A search over the pressure for a target lattice parameter c of SiGe (P3m1)

The target is a lattice parameter c of 12.75 Å for SiGe (P3m1), with a tolerance of 0.01 Å. The setting to be varied is the pressure. All runs use Tersoff in LAMMPS. Calculations are available only at the following settings: 0, 1, 2, 3 and 4 GPa.

The first run, at 3 GPa, gives 12.66 Å. So far the result is too low. It is known that pressure usually shortens the lattice parameters. The search therefore moves to 2 GPa. The value there is 12.70 Å. A straight line through the two latest results suggests about 0.7 GPa. Since 1 GPa is the nearest setting, we run there. It gives 12.75 Å. This is within the tolerance. No further run is needed.